The search concerns ZnSiN2 (P3m1) and asks which pressure brings its band gap to 0.770 eV, within 0.008 eV. The answer is obtained from PBE calculations in GPAW. Calculations are available only at 0, 1.5, 3, 4.5 and 6 GPa.

Initially, a run is made at 0 GPa. It returns 0.615 eV. A value that is too low at the very edge of the range leaves only one direction open. Accordingly, 1.5 GPa is tried next, with a result of 0.656 eV. A linear estimate from the last two runs places the target at about 5.7 GPa. The run is made at 6 GPa, the nearest available setting, and gives 0.774 eV. The result meets the target of 0.770 eV within the tolerance, so the search stops after three runs.